Calculations with GFN1-xTB in tblite were used to determine at which biaxial strain in the (0001) plane the volume per atom of SiGe2Sn (R3m) comes to 24.859 Å³, within 0.100 Å³. Runs are available at -3, -1.5, 0, +1.5 and +3 % and at no other settings, which means the setting in question can only be one of these.

At 0 %, the first value obtained is 25.349 Å³. It is known that stretching a crystal usually gives it more volume. With the current value too high, this pointed the search toward -3 %, and the run there gave 24.444 Å³. From a straight line through the last two runs, the target should be reached at about -1.6 %. The next run is therefore made at -1.5 %, the nearest setting available, and gives 24.884 Å³. That is close enough to 24.859 Å³ to fall within the tolerance, and no further runs were needed.